Locating a given shear modulus among crystals that contain nickel

A search was made among 12 crystals that contain nickel for a shear modulus of 47.08 GPa, within 0.80 GPa, with each candidate calculated in turn using EAM in LAMMPS. Values of the volume per atom for each candidate were available from earlier calculations and are listed in the following table.

```
candidate,volume per atom (Å³)
CoNiPdPt (Pmmm),12.86
Fe3CoNi4Pd4 (Pmm2),12.63
Co2Ni2PdPt3 (Pmm2),12.80
AlFeNi6 (P4/mmm),11.48
Al8CoNi3 (Pm-3m),14.91
Fe6NiCu (P4/mmm),11.84
Al4Ni3 (C2/m),13.90
CoNi4Pd8Pt3 (R3m),13.81
Co10NiPd5 (Pm),12.42
Fe2Ni5Pt (Pmmm),11.29
FeNi2Pt2 (R-3m),12.77
Co2NiPdPt2 (C2/m),12.86
```

Earlier results for crystals that contain nickel showed that those with a larger volume per atom mostly had a lower shear modulus, and this guided the choice of candidates.

The first candidate was Al8CoNi3, whose shear modulus came out as 33.76 GPa. Being too low, the result led to the choice of Al4Ni3, a crystal with a smaller volume per atom of 13.90 Å³, which yielded 42.03 GPa. To raise the result, a candidate with a smaller volume per atom was selected, namely CoNi4Pd8Pt3 (13.81 Å³). It gave 57.58 GPa. The search, which comprised three runs in total, did not produce the wanted crystal. Its guiding rule and the results obtained up to that point required a volume per atom from 13.81 Å³ to 13.90 Å³, and no remaining candidate met this condition. The nearest result, 42.03 GPa, belonged to Al4Ni3.